**Screening crystals that contain tungsten for a target formation energy**

The question here is which of 8 crystals that contain tungsten has a formation energy of -2.680 eV/atom, to within 0.100 eV/atom. I calculated the formation energy of the candidates one after another with r2SCAN+rVV10, using VASP. Earlier calculations provide the mean nearest-neighbour distance for each of the candidates. These values are collected in the table below.

| candidate | structure | mean nearest-neighbour distance (Å) |
|---|---|---|
| ZrWO5 | I4mm | 1.87 |
| V2FeW | Heusler | 2.56 |
| ReWTe3S | P3m1 | 2.61 |
| WMoTe3Se | P2_1/m | 2.63 |
| ReW2 | Fmmm | 2.70 |
| TiWO5 | I4mm | 1.85 |
| W4Te7Se | P3m1 | 2.70 |
| HfWO5 | I4mm | 1.87 |

The choice of candidates was guided by earlier results for crystals that contain tungsten, in which a larger mean nearest-neighbour distance was mostly accompanied by a higher formation energy.

The search opened with W4Te7Se, which yielded -0.132 eV/atom. The result lies above the target, which calls for a smaller mean nearest-neighbour distance. I took ZrWO5, at 1.87 Å, and its calculation gave -2.728 eV/atom. This matches the target of -2.680 eV/atom within the tolerance, so the search ended here after two runs.